The task is set for Si (diamond). At which share of Si replaced by Ge does its bulk modulus come to 55.43 GPa, within 2.00 GPa? Calculations with PET-OMat-S in UPET 0.3.1 are used to answer this. Calculations can be carried out at 0, 12.5, 50, 75 and 100 %, and at no other settings.

The first run is made at 75 %. It gives 63.88 GPa. This is too high. From one run, the direction is not known. So a second run is made at 100 %. It gives 55.53 GPa. The target of 55.43 GPa is therefore reached within the tolerance. The search stops here.